Finding a target minimum direct gap among sheets that contain sulfur

The goal is a crystal with a minimum direct gap of 1.565 eV. A deviation of up to 0.070 eV is accepted. There are 12 sheets that contain sulfur to choose from. We calculate them one by one with r2SCAN+rVV10 in VASP.

The following table lists the mean nearest-neighbour distance of the candidates. All values come from earlier calculations.

```
candidate                     form  mean nearest-neighbour distance (Å)
WS2                       3 layers                                 2.40
GaInS2                single layer                                 2.43
GeSb2S4               single layer                                 2.64
Mo2SeS3                   2 layers                                 2.42
GeSb2Te3S             single layer                                 2.89
ZrSeS        turned 180°, S over S                                 2.61
GeSnSeS                   2 layers                                 2.52
Pt2SnS6               single layer                                 2.41
Mo2TeS3               single layer                                 2.45
MoSeS                     2 layers                                 2.45
PtSeS      turned 180°, Se over Se                                 2.44
GeS                   single layer                                 2.41
```

In earlier results for sheets that contain sulfur, the mean nearest-neighbour distance and the minimum direct gap mostly move in opposite directions. A larger mean nearest-neighbour distance thus points to a smaller minimum direct gap. This guides the choice. First comes GeSb2Te3S. Its result is 0.581 eV. Too low. The next candidate should have a smaller mean nearest-neighbour distance. GeSb2S4, at 2.64 Å, gives 0.538 eV. The calculation for GeSb2S4 moved away from the target. So the rule based on the mean nearest-neighbour distance does not always hold. The search proceeds. Since the result is too low, WS2 comes next. Its mean nearest-neighbour distance of 2.40 Å is smaller. The calculation gives 1.935 eV. The result is too high. We turn to a larger mean nearest-neighbour distance and choose Mo2TeS3 (2.45 Å). It yields 1.586 eV. This is the answer. Mo2TeS3 reaches 1.586 eV and meets the target after four runs.